We search 11 crystals of space group P31m for a maximum zone-centre phonon frequency without LO shift of 341.3 cm⁻¹ within 20.0 cm⁻¹, calculating each candidate separately with PBEsol in the unnamed plane-wave code. Each candidate already has a bulk modulus from earlier calculations. The table collects these values.

| candidate | bulk modulus (GPa) |
|---|---|
| Sc3Al3Ga5BN12 | 181.8 |
| AlGa2In3N6 | 156.9 |
| MgCd5SeS5 | 58.6 |
| In6AsN5 | 114.9 |
| AlGa2In3As6 | 60.7 |
| ScIn5N6 | 137.9 |
| AlGa2In3P6 | 74.0 |
| NbV5C3 | 230.8 |
| In6PN5 | 118.8 |
| Hg6Te3SeS2 | 46.9 |
| Al6PN5 | 171.3 |

For crystals of space group P31m, earlier results link a higher bulk modulus to a higher maximum zone-centre phonon frequency without LO shift in most cases, and the choice of the next candidate follows this trend.

We start with ScIn5N6, whose maximum zone-centre phonon frequency without LO shift comes out as 584.4 cm⁻¹. That is too high, so the next candidate has a lower bulk modulus: AlGa2In3As6, at 60.7 GPa. It gives 329.7 cm⁻¹. This crystal reaches the target of 341.3 cm⁻¹ within the tolerance, and the search stops.